Searching crystals of space group P-6m2 for a target elastic constant C33

Among 17 crystals of space group P-6m2, we look for an elastic constant C33 of 167.55 GPa, with a tolerance of 5.00 GPa. The elastic constant C33 is calculated with EAM in LAMMPS 22 Jul 2025, one crystal after another.

Earlier calculations give the mean nearest-neighbour distance for every candidate, as listed here.

```json
[
  {"candidate": "Au2PdPt", "mean nearest-neighbour distance (Å)": 2.8146},
  {"candidate": "TiCo2Ag", "mean nearest-neighbour distance (Å)": 2.6809},
  {"candidate": "Co5Cu3", "mean nearest-neighbour distance (Å)": 2.5106},
  {"candidate": "NiAg3", "mean nearest-neighbour distance (Å)": 2.7392},
  {"candidate": "Co2AgPd", "mean nearest-neighbour distance (Å)": 2.6431},
  {"candidate": "Fe9Ni", "mean nearest-neighbour distance (Å)": 2.5468},
  {"candidate": "Au3Pd", "mean nearest-neighbour distance (Å)": 2.8293},
  {"candidate": "TiCo4W", "mean nearest-neighbour distance (Å)": 2.5018},
  {"candidate": "CoNi2Pd", "mean nearest-neighbour distance (Å)": 2.5161},
  {"candidate": "Co2NiPd", "mean nearest-neighbour distance (Å)": 2.5142},
  {"candidate": "Co5Pd", "mean nearest-neighbour distance (Å)": 2.5062},
  {"candidate": "AgAu2Pt", "mean nearest-neighbour distance (Å)": 2.8170},
  {"candidate": "FeNi9", "mean nearest-neighbour distance (Å)": 2.4877},
  {"candidate": "Ag3Pd", "mean nearest-neighbour distance (Å)": 2.8280},
  {"candidate": "NiCu6Pt", "mean nearest-neighbour distance (Å)": 2.5175},
  {"candidate": "Co2CuAg", "mean nearest-neighbour distance (Å)": 2.5595},
  {"candidate": "FeCo2Ni", "mean nearest-neighbour distance (Å)": 2.5054}
]
```

Earlier work on crystals of space group P-6m2 shows that their elastic constants C33 mostly fall as their mean nearest-neighbour distances grow, so the mean nearest-neighbour distance of a candidate is a fair guide to its elastic constant C33.

First we calculate Co2CuAg and obtain 230.08 GPa. The result is above the target. Next is NiAg3, with a larger mean nearest-neighbour distance of 2.7392 Å, which gives 169.24 GPa. This is the crystal we were after, which ends the search after two runs.